**Screening crystals of space group P3_221 for their density**

This section describes a search among 9 crystals of space group P3_221 for a density of 3.208 g/cm³, allowing 0.200 g/cm³. Candidates are calculated one at a time with PBE in the unnamed plane-wave code.

Before the search begins, the mean atomic mass is known for all candidates. The values are listed below.

```
candidate  mean atomic mass (u)
SrMo                       91.8
InC2                       46.3
Sb                        121.8
ZnS                        48.7
BaW                       160.6
Ge                         72.6
C                          12.0
B                          10.8
SiO2                       20.0
```

Earlier results for crystals of space group P3_221 show that those with a higher mean atomic mass mostly have a higher density. We use this to guide the choice among the candidates.

For BaW, the first candidate, the calculation yields 9.983 g/cm³. We are above the target, so a crystal with a lower mean atomic mass comes next. For C, with 12.0 u, the value is 3.106 g/cm³. Since the result falls within the tolerance, the search ends with this crystal.